### Finding a chosen volume per atom in one of the crystals of three elements

Candidates: 10 crystals of three elements. Wanted: a volume per atom of 43.0 Å³, tolerance 0.7 Å³. The volume per atom is computed candidate by candidate with MACE-MPA-0+D3(BJ) in MACE.

Candidates and their known mean atomic mass:

| candidate | structure | mean atomic mass (u) |
|---|---|---|
| HfSnO4 | P-4m2 | 60.20 |
| Mg4ZnO5 | C2/m | 24.26 |
| LiHO | P4/nmm | 7.98 |
| GdAlO3 | R-3c | 46.45 |
| Mg3BeO4 | P3m1 | 18.24 |
| YGaO3 | R-3c | 41.33 |
| CrSiTe3 | R-3 | 92.58 |
| Cs3ScBr6 | Fm-3m | 92.31 |
| Hf3SiO8 | Pmm2 | 57.63 |
| As2Se2O | P4/nmm | 64.76 |

Guide for this search: among crystals of three elements, those with a higher mean atomic mass mostly have a larger volume per atom. This comes from earlier results.

The search starts with Hf3SiO8, which gives 10.7 Å³. That is too low. Next comes a crystal with a higher mean atomic mass: Cs3ScBr6, at 92.31 u. It gives 43.0 Å³. This is the crystal the search was for. The search ends.